Which of 11 films with (010) faces has an ionisation energy of 4.928 eV, within 0.080 eV? The ionisation energy is calculated with PBE+D3(BJ) in CP2K, one candidate at a time. All structures had been relaxed with PBEsol first.

From earlier calculations, the candidates have the following band gaps.

```
candidate,crystal structure,film,band gap (eV)
Na3AlGeSe(010),Ima2,13.8 Å,0.470
AlBPN(010),Cm,6.1 Å,1.256
AlGaS3(010),Cm,5.4 Å,1.716
Cd2SnO4(010),Pbam,5.0 Å,0.925
Ca2SnO4(010),Pbam,9.7 Å,2.686
MgZn3O4(010),Cm,8.1 Å,1.741
SnSiO4(010),Cmmm,9.7 Å,1.369
ZnCd3HgTe5(010),Cm,4.5 Å,1.912
SiGeO4(010),P2_1/c,4.3 Å,3.109
AlGa2As3(010),Imm2,18.1 Å,0.861
MgCd3O4(010),Amm2,13.0 Å,0.599
```

In earlier results for films with (010) faces, band gaps and ionisation energies mostly rise together, a larger band gap going with a higher ionisation energy. This guides the choice.

For MgZn3O4(010), tried first, the ionisation energy comes out at 5.928 eV. The result is too high. AlBPN(010), with the smaller band gap of 1.256 eV, follows and gives 4.949 eV. This crystal is therefore the answer, found after two runs.